Candidates: 15 films with (110) faces that contain oxygen. Target electron affinity 4.2 eV ± 0.1 eV. One calculation per candidate, r2SCAN+rVV10, the unnamed code.

From earlier calculations, band gap is already available for each candidate:

<table>
<tr><th>candidate</th><th>crystal structure</th><th>film</th><th>band gap (eV)</th></tr>
<tr><td>Ti3Pb2O8(110)</td><td>C2/m</td><td>5.3 Å</td><td>3.08</td></tr>
<tr><td>SiGeO4(110)</td><td>I4_1md</td><td>8.6 Å</td><td>3.85</td></tr>
<tr><td>Y2Si2O7(110)</td><td>C2/m</td><td>10.7 Å</td><td>4.81</td></tr>
<tr><td>BeO(110)</td><td>P4_2/mnm</td><td>11.4 Å</td><td>2.16</td></tr>
<tr><td>LuVO4(110)</td><td>I4_1/amd</td><td>10.0 Å</td><td>3.05</td></tr>
<tr><td>Ba2YNbO6(110)</td><td>Fm-3m</td><td>12.0 Å</td><td>2.84</td></tr>
<tr><td>HfO2(110)</td><td>P4_2/mnm</td><td>10.4 Å</td><td>3.24</td></tr>
<tr><td>MgO(110)</td><td>rock salt</td><td>11.9 Å</td><td>2.66</td></tr>
<tr><td>Cu4SeO(110)</td><td>P-43m</td><td>6.6 Å</td><td>0.72</td></tr>
<tr><td>Mn2As2O7(110)</td><td>C2/m</td><td>15.7 Å</td><td>1.30</td></tr>
<tr><td>TiO2(110)</td><td>I4_1/amd</td><td>6.7 Å</td><td>2.60</td></tr>
<tr><td>Si2N2O(110)</td><td>Cmc2_1</td><td>9.4 Å</td><td>4.21</td></tr>
<tr><td>YPO4(110)</td><td>I4_1/amd</td><td>9.7 Å</td><td>5.38</td></tr>
<tr><td>YTaO4(110)</td><td>C2/c</td><td>4.7 Å</td><td>4.95</td></tr>
<tr><td>AlWO4(110)</td><td>C2/m</td><td>4.8 Å</td><td>1.31</td></tr>
</table>

Among films with (110) faces that contain oxygen, those with a larger band gap have mostly had a smaller electron affinity in earlier results, so the search uses band gap as a guide.

Run 1, Cu4SeO(110): electron affinity 4.6 eV. Above target, so larger band gap next: Mn2As2O7(110), band gap 1.30 eV, gives 4.2 eV. That meets the target of 4.2 eV, so this crystal is the one looked for. Stopped after two runs.